### Search for the biaxial strain in the (0001) plane that yields a specified minimum direct gap in K2TaNbO6 (R3m)

For K2TaNbO6 (R3m), the biaxial strain in the (0001) plane is sought at which a minimum direct gap of 2.493 eV is obtained, with a tolerance of 0.003 eV. All runs were carried out with r2SCAN in Quantum ESPRESSO 7.5. The geometries were not relaxed in these calculations but had been optimized earlier with LDA. Runs are possible at -2.25, -1.5, -0.75 and 0 % only, and no other settings were considered.

The initial run is performed at 0 % and gives 2.540 eV. A value that was too high was obtained at the extreme setting used first, so that only one side of the range was left to be searched. The calculation with -0.75 % gave 2.492 eV. This result meets the target within the tolerance. The search was accordingly concluded, two runs having been made in all. By interpolating between the calculated points, a setting of about -0.734 % is estimated for a value of exactly 2.493 eV.